Finding the share of As replaced by Sb that gives Al2Ga3As4P (Cm) a chosen mean nearest-neighbour distance

We want to know at which share of As replaced by Sb the mean nearest-neighbour distance of Al2Ga3As4P (Cm) comes to 2.5202 Å, allowing a deviation of 0.0060 Å. Calculations with PBE in VASP 6.6.1 give the answer. The runs can only be made at the following settings: 0, 25, 50, 75 and 100 %.

At 0 %, the first run gives a value of 2.4447 Å. The first run was made at an extreme setting, and the result was below the target. This leaves settings on one side only. We therefore try 50 % next and obtain 2.4939 Å. A straight line through the last two runs reaches the target at about 77 %. The nearest available setting is 75 %, which gives 2.5164 Å. With this result close enough to 2.5202 Å, the search ends after three runs.